At which share of Cl replaced by Br does the mean nearest-neighbour distance of AcClO (P4/nmm) come to 2.735 Å, within 0.003 Å? PBEsol calculations in the unnamed plane-wave code were used to find out. Runs were possible only at 0, 25, 50, 75 and 100 %.

The search started at 100 %, which gave 2.764 Å. The initial setting was at one end of the range, and the result was too high. All remaining candidates lay on one side of it. The next run used 75 % and gave 2.751 Å. By linear estimate from the two latest runs, the target lay near 44 %. The next run used 50 % and gave 2.734 Å. That value lay within the tolerance, and the search was closed.

All runs from the steps above were collected in the table below, earliest first.

```
share replaced (%),mean nearest-neighbour distance (Å)
100,2.764
75,2.751
50,2.734
```